## Picking one of the films with (100) faces by its work function

The target was a work function of 4.21 eV, within 0.05 eV, and the candidates were 14 films with (100) faces. I calculated them one at a time with rev-vdW-DF2 in CP2K.

I started from the mean nearest-neighbour distance values that earlier calculations had produced for the candidates:

```
candidate,crystal structure,film,mean nearest-neighbour distance (Å)
YSc2In2N5(100),C2/m,9.5 Å,2.20
Nb3Pt2W3Si6Ge4(100),–,"12 Å, Pt at the surface",2.65
NbP2(100),C2/m,15.4 Å,2.44
Hf2Ge2SbAs(100),–,"8 Å, As at the surface",2.75
Hf2Nb3W3Si6Ge4(100),–,"12 Å, Hf at the surface",2.66
TaWSi2GeC(100),–,"8 Å, C at the surface",2.25
WP2(100),C2/m,11.2 Å,2.42
AlSn2P3(100),–,"12 Å, Al at the surface",2.49
CuPt2Ge3(100),–,"12 Å, Cu at the surface",2.45
TaWSi2Ge2(100),–,"8 Å, Ge at the surface",2.61
Hf2Ge2BiSb(100),–,"8 Å, Bi at the surface",2.80
PdSn(100),Pnma,12.3 Å,2.73
Hf2Ge2SbP(100),–,"8 Å, P at the surface",2.68
Nb2Mo3(100),C2/m,19.4 Å,2.68
```

Among films with (100) faces, earlier results showed mean nearest-neighbour distance and work function mostly moving in opposite directions: a larger mean nearest-neighbour distance usually meant a smaller work function. This guided the choice.

1. I started with PdSn(100), which gave 4.43 eV.
2. The result was above the target, so the next candidate needed a larger mean nearest-neighbour distance. I chose Hf2Ge2BiSb(100) (2.80 Å), which gave 4.19 eV.

That was within the tolerance of the target, so this crystal was the one I was looking for.